The question is which share of La replaced by Ce brings the volume per atom of LaIr3 (R-3m) to 17.72 Å³, within 0.03 Å³. Calculations with LDA in VASP 6.6.1 answer it. Runs are possible only at 0, 33.3, 66.7 and 100 %.

At 0 %, the first result is 17.94 Å³. The first setting lay at the edge of the range. The resulting value was too high. The search could only continue in one direction. It continued with 66.7 %. The value there is 17.51 Å³. Fitting a straight line to the last two points puts the target at about 34 %. The run at 33.3 %, the nearest option, gives 17.70 Å³. This is close enough to 17.72 Å³. The search is complete.